At which biaxial strain in the (0001) plane does the density of W2Mo2SeS7 (P3m1) reach 6.846 g/cm³, within 0.010 g/cm³? Calculations with GFN1-xTB in tblite 0.8.0 are used to find it. No settings other than -1.5, -1, -0.5 and 0 % can be run.

Starting at -1 % gives 6.943 g/cm³. The current value is too high. Since stretching a crystal usually lowers its density, the next run uses -0.5 %, which gives 6.883 g/cm³. A straight line through the last two runs reaches the target at about -0.19 %. The nearest available setting is 0 %, which gives 6.826 g/cm³. Between the neighbouring settings -0.5 % and 0 % the result passes through 6.846 g/cm³, yet neither is within tolerance. The nearer of the two is 0 %, giving 6.826 g/cm³. The linear estimate for the target is about -0.18 %.